Locating the pressure at which ZrTaCu2 (P4mm) attains a given density

The task is to find the pressure that brings the density of ZrTaCu2 (P4mm) to 10.88 g/cm³ within 0.02 g/cm³. To this end, calculations were performed with PBEsol in Quantum ESPRESSO. Calculations can be carried out only at the following settings: 0, 2, 4 and 6 GPa.

The initial run was made at 2 GPa and produced 10.75 g/cm³. It is established that pressure raises the density. Given that the value so far is too low, the next setting to examine is 4 GPa, and its result is 10.87 g/cm³. The search is therefore complete, having required two runs in total.